The task is to find the biaxial strain in the (111) plane at which the band gap of Mg2OsH6 (Fm-3m) reaches 3.239 eV, within 0.005 eV. PBEsol calculations in VASP provide the answer. We can run calculations only at -1.5, 0, +1.5 and +3 %.

Starting at 0 %, the result is 3.230 eV. That lies below the target. One run cannot show which way to move, so the next run goes to -1.5 % and gives 3.242 eV. This lies within the tolerance around the target of 3.239 eV, so the search stops after two runs.